### Finding the pressure that gives Si3N4 (Fd-3m) a set lattice parameter a

GPAW calculations with PBE guide the search. The target is a lattice parameter a of 7.74 Å for Si3N4 (Fd-3m), within 0.01 Å. We vary the pressure. Only a fixed set of settings is available: 0, 4, 8 and 16 GPa.

The search starts at 16 GPa, with a result of 7.68 Å.

Here pressure usually shortens the lattice parameters. Our result is too low, so 8 GPa is the sensible next step. It yields 7.74 Å.

This is close enough. We end the search here.